# The biaxial strain in the (010) plane at which LiMnO2 (Pmmn) reaches a target band gap

The aim is to find the biaxial strain in the (010) plane that gives LiMnO2 (Pmmn) a band gap of 0.83 eV, to within 0.01 eV. We run calculations with PBEsol in Quantum ESPRESSO to find it. The runs are limited to 0, +0.5, +1 and +1.5 %.

At +1 %, the first run gives 0.91 eV. The value is too high. With only one run, we do not know which direction helps. We try +1.5 % next and get 0.83 eV. This is within the tolerance of the target, so the search ends.